### Search among crystals of space group I4_1md for a given band gap

Out of 11 crystals of space group I4_1md, I want one whose band gap comes to 3.86 eV within 0.10 eV. The calculations use r2SCAN+rVV10 in VASP 6.6.1, and I do them for one candidate at a time. Before these calculations, all structures had been relaxed with PBEsol. The table below gives the known mean atomic mass of each candidate.

| candidate | mean atomic mass (u) |
|---|---|
| TaAs | 127.9 |
| TaAlO4 | 45.3 |
| NbP | 61.9 |
| TiSiO4 | 23.3 |
| WSiO4 | 46.0 |
| SnSiO4 | 35.1 |
| VSiO4 | 23.8 |
| Ga2TeS2 | 66.2 |
| MoAs | 85.4 |
| SiGeO4 | 27.5 |
| HfSnO4 | 60.2 |

Earlier results for crystals of space group I4_1md show that those with a higher mean atomic mass mostly have a smaller band gap. This relation guides the choice among the candidates.

1. The first candidate is TaAlO4, with a band gap of 3.16 eV.
2. Below the target, so next comes SiGeO4, whose mean atomic mass is lower at 27.5 u. It gives 3.81 eV.

This crystal meets the criterion, so I stopped after two runs.